The aim is a lattice parameter a of 6.3684 Å for MgSe (zinc blende), within 0.0300 Å, by changing the share of Mg replaced by Ca. Each setting was calculated with r2SCAN, using the unnamed code. Keep in mind that we can only run the calculations at 0, 16.7, 66.7, 83.3 and 100 %, so the answer has to be one of those settings.

Starting at 83.3 %, the value is 6.4552 Å.

That lies above the target, and from one run there is no way to know the right direction. So I checked 100 %, and it gives 6.5590 Å.

If the value changed linearly, the target would be reached near 69 %. So the next run is at 66.7 %, the nearest setting available, giving 6.3491 Å.

That is close enough to 6.3684 Å, so no further runs were needed.